Calculations with PBEsol in VASP are used to find the strain along [100] under uniaxial stress for which Ba2RuPbO6 (P4/mmm) attains a density of 7.65 g/cm³, to within 0.01 g/cm³. The settings considered here are restricted to 0, +1.2, +2.4 and +3.6 %.

An initial run is made at 0 % and results in 7.70 g/cm³. It is known that stretching a crystal usually lowers its density. With the current value too high, the calculation was therefore repeated at +2.4 %, which yielded 7.60 g/cm³.

A straight line through the last two runs reaches the target at about +1.2 %. The nearest available setting, +1.2 %, gives 7.65 g/cm³. The target is thus reached within the tolerance, and the search was completed after three runs.